Which of 12 crystals of two elements has a density of 4.12 g/cm³, within 0.30 g/cm³? We calculate the density with PBE in the unnamed plane-wave code, one candidate at a time.

Here is the mean atomic mass of each candidate, known before the search begins.

```
candidate    structure  mean atomic mass (u)
Cd7W             Fm-3m                 121.3
AlH7            I4/mmm                   4.3
Al4Ir         P6_3/mmc                  60.0
B2N             P6/mmm                  11.9
KCo3        Cu3Au type                  54.0
GeF5            P6/mmm                  27.9
Ti4Se            F-43m                  54.1
WS         zinc blende                 108.0
PtIr2      cubic Laves                 193.2
SbP           wurtzite                  76.4
BP4             P6/mmm                  26.9
CaSb3           P6/mmm                 101.3
```

Among crystals of two elements, a higher mean atomic mass usually goes with a higher density, according to earlier results. This helps us decide which candidate to try next.

1. The first candidate is Cd7W, and its density comes out at 9.78 g/cm³.
2. The value lies above the target, so we turn to Al4Ir, whose mean atomic mass of 60.0 u is lower. It comes out at 3.73 g/cm³.
3. We are too low, which points to a crystal with a higher mean atomic mass. With 76.4 u, SbP fits, and it gives 4.37 g/cm³.

This crystal matches the target of 4.12 g/cm³, so the search ends after three runs.